## Picking one of the crystals of three elements by its mean nearest-neighbour distance

The goal is to find which of 11 crystals of three elements has a mean nearest-neighbour distance of 2.84 Å, within 0.04 Å. The mean nearest-neighbour distance is calculated with revPBE in SIESTA, one candidate at a time.

The table below shows the known mean atomic mass of each candidate.

```
candidate,structure,mean atomic mass (u)
NbMoO5,I4mm,38.41
Zr4HfN5,I4/m,61.34
CaAg2O2,C2/c,57.56
Ta3NbO10,Pm,56.84
In2Ge2O7,C2/m,44.26
AlIn3N4,P-43m,53.43
LaAlGe,I4_1md,79.51
Zr2GeSn,P3m1,93.45
CsAuF2,R-3m,91.97
Zr3Hf2N5,Immm,70.07
Cu2AgSn,P2_1/m,88.42
```

Among crystals of three elements, a higher mean atomic mass mostly goes with a larger mean nearest-neighbour distance. This is known from earlier results. It helps us choose the next candidate.

The search begins with LaAlGe. Its mean nearest-neighbour distance is 2.77 Å. This result is too low. So the next candidate should have a higher mean atomic mass. I chose CsAuF2, with a mean atomic mass of 91.97 u. It gives 2.71 Å. The result for CsAuF2 moved away from the target, against the rule of thumb. So the mean atomic mass is not all that counts. The search continues. Since the value is too low, the search moves to a higher mean atomic mass. The next candidate is Zr2GeSn, with 93.45 u. It gives 2.87 Å. The target of 2.84 Å is met within the tolerance. The search over crystals took three runs.